# Finding the share of Te replaced by S that gives WMo3Te8 (Pmm2) a target lattice parameter b

This workflow looks for the share of Te replaced by S that brings the lattice parameter b of WMo3Te8 (Pmm2) to 13.056 Å, with a tolerance of 0.090 Å. The calculations use rev-vdW-DF2 in VASP 6.6.1. No run can be made at settings other than 0, 25, 75 and 100 %.

A first run is made at 25 %. It gives 13.956 Å.

That is higher than needed. To find out which way to go, a second run is made at 75 %, with the result 13.048 Å.

This result is within the tolerance, so the search ends here.